We seek the strain along [0001] under uniaxial stress for which the density of Nb2Mo2CN3 (P3m1) equals 8.385 g/cm³ within 0.009 g/cm³. The calculations are done with r2SCAN using VASP. The set of possible settings was limited to -2.4, -1.2, 0, +1.2 and +2.4 %.

The starting point is 0 %. It gives 8.431 g/cm³. The value obtained so far is too high. Since stretching a crystal usually lowers its density, the search moves to +1.2 %. This run gives 8.384 g/cm³. This is close enough to the target value of 8.385 g/cm³. The search therefore ends. The exact target of 8.385 g/cm³ would lie at roughly +1.17 %, by interpolation between the runs.